At which biaxial strain in the (111) plane does InAs (rock salt) reach a mean nearest-neighbour distance of 2.8295 Å, within 0.0010 Å? r2SCAN calculations in GPAW answer this. Runs can be made at -0.8, 0, +0.8 and +1.6 % only.

The first run, at 0 %, gives 2.8374 Å.

The current value is too high. As stretching a crystal usually moves its atoms apart, -0.8 % is the setting to try next. It gives 2.8295 Å.

The result is close enough to 2.8295 Å, so the search is complete after two runs.